Which pressure gives Ba3Ti2SnO9 (P4/mmm) a band gap of 1.77 eV, within 0.01 eV, is the question here, and calculations with WC in SIESTA settle it. Only the settings 0, 4, 8 and 16 GPa enter the calculations, so the answer must come from among them.

The first run, at 16 GPa, gives 1.92 eV.

With the first run at the edge of the range and its value too high, every remaining candidate lies on one side. The search turns to 4 GPa and obtains 1.81 eV.

Drawing a straight line through the two latest results puts the target near −0.4 GPa. At 0 GPa, the closest setting on offer, the result is 1.77 eV.

This meets the target of 1.77 eV within the tolerance, so no further runs are needed.

The next table sets out each of these runs in the order in which they were performed.

```
pressure (GPa)  band gap (eV)
16                       1.92
4                        1.81
0                        1.77
```